Among 11 crystals that contain oxygen, a crystal with a band gap of 5.03 eV, within 0.20 eV, was sought. Candidates were calculated one after another with r2SCAN+rVV10 in the unnamed code. For all candidates, the mean atomic mass had been known in advance:

| candidate | structure | mean atomic mass (u) |
|---|---|---|
| TiO2 | Pbca | 26.6 |
| TeO2 | P2_12_12_1 | 53.2 |
| EuO | rock salt | 84.0 |
| La2O3 | P-3m1 | 65.2 |
| BaTiO3 | P4mm | 46.6 |
| Al2O3 | Cmc2_1 | 20.4 |
| WO3 | P2_1/c | 58.0 |
| BiVO4 | I4_1/a | 54.0 |
| TiO2 | I4_1/amd | 26.6 |
| Rh2O3 | R-3c | 50.8 |
| Zr3O | P6_322 | 72.4 |

Since earlier results for crystals that contain oxygen had mostly paired a higher mean atomic mass with a smaller band gap, this relation was used to pick the next candidate.

Calculation began with EuO, whose band gap came out at 0.00 eV. Since the value was below the target, the search moved to a lower mean atomic mass with TiO2 (Pbca), at 26.6 u, which gave 2.72 eV. The result fell short of the target, and Al2O3, whose mean atomic mass was 20.4 u, was chosen for its lower mean atomic mass. It gave 4.93 eV. This was the crystal that had been looked for, and the search ended.